At which biaxial strain in the (001) plane does VAlFe2 (Heusler) attain a maximum zone-centre phonon frequency without LO shift of 376.4 cm⁻¹, within 0.5 cm⁻¹? The question was addressed by a series of PET-OMat-S calculations in UPET 0.3.1. Runs can be carried out at -1, -0.5, 0, +0.5 and +1 % and at no other settings.

Starting at 0 % gave 377.3 cm⁻¹. The value exceeds the target, and with a single point the direction of change is unknown. A second calculation at -1 % gave 388.4 cm⁻¹. As the value moved away from the target, a setting on the opposite side, +0.5 %, was tried next, yielding 376.1 cm⁻¹. The required value of 376.4 cm⁻¹ is reproduced within the tolerance. No further settings were tried.